The question was which of 10 crystals that contain gallium would give a band gap of 2.796 eV, with a tolerance of 0.200 eV. Candidates were calculated one after the other with rSCAN in VASP 6.6.1. Structural relaxation had been carried out earlier with PBE, and the relaxed structures were used as given.

For all candidates, the mean atomic mass was available in advance, as listed in the following table.

| candidate | structure | mean atomic mass (u) |
|---|---|---|
| Sc2AlGaO6 | Cm | 28 |
| Ga2In3As2P3 | Cm | 73 |
| AlGaAsN | R3m | 46 |
| Sc2GaInO6 | P-6m2 | 37 |
| LaYGa2O6 | P4/mmm | 46 |
| GaCuSeS | I2_12_12_1 | 61 |
| LuGaO3 | I4/mcm | 59 |
| AlGaO3 | C2/m | 29 |
| Ta2Ga3Ag3 | P-4m2 | 112 |
| AlGa4Sb5 | I-4m2 | 91 |

The choice of the next candidate followed earlier results for crystals that contain gallium, in which a higher mean atomic mass was mostly accompanied by a smaller band gap.

1. First, Ta2Ga3Ag3 was calculated, giving a band gap of 0.000 eV.
2. With the result too low, we chose Ga2In3As2P3, whose mean atomic mass of 73 u was lower. Its calculation gave 0.175 eV.
3. That was too low, so a crystal with a lower mean atomic mass came next: Sc2GaInO6, whose mean atomic mass was 37 u. It gave 2.709 eV.

This was the crystal we had been looking for, and the search ended there.